Among 15 palladium-doped crystals, one with a substitution energy of -0.4 eV is sought. The tolerance is 0.1 eV. Calculations run one by one with MACE and MACE-MPA-0.

The distance to the site's neighbours of every candidate is known from earlier calculations. It is listed below.

```
candidate  crystal structure                      defect  mean distance to neighbours (Å)
CaRh2            cubic Laves  Pd-doped, cell of 24 atoms                             2.73
HgS              zinc blende  Pd-doped, cell of 32 atoms                             2.40
AuSb2                   Pa-3  Pd-doped, cell of 24 atoms                             2.74
AlCu               NiAs type  Pd-doped, cell of 36 atoms                             2.71
Fe6NiPt                Fm-3m  Pd-doped, cell of 32 atoms                             2.66
TaCo2Ru               P4/mmm  Pd-doped, cell of 32 atoms                             2.67
NbN                  WC type  Pd-doped, cell of 36 atoms                             2.35
Al6Cu2Ru               P-3m1  Pd-doped, cell of 36 atoms                             2.57
SnS2                   Fd-3m  Pd-doped, cell of 24 atoms                             2.43
Ag3Pt             Cu3Au type  Pd-doped, cell of 32 atoms                             2.90
Al6NiPt3                P3m1  Pd-doped, cell of 30 atoms                             2.71
Mn2Fe2Co                I4mm  Pd-doped, cell of 25 atoms                             2.59
Pt2Si                   P31m  Pd-doped, cell of 27 atoms                             2.83
LuCu5                  F-43m  Pd-doped, cell of 24 atoms                             2.94
Pt                       fcc  Pd-doped, cell of 27 atoms                             2.81
```

Earlier results for palladium-doped crystals show a trend. Those with a larger distance to the site's neighbours mostly have a lower substitution energy. This guides the choice of candidate.

Candidate one is Pd-doped NbN. The calculated value is 3.6 eV. This is above the target. The next candidate should have a larger distance to the site's neighbours. The choice is Pd-doped LuCu5 (2.94 Å), which gives -1.1 eV. The last two results, joined by a straight line, suggest a distance to the site's neighbours of about 2.85 Å. Among those left, Pd-doped Pt2Si (2.83 Å) is closest, and it gives -0.3 eV. This crystal meets the target of -0.4 eV. The search ends here.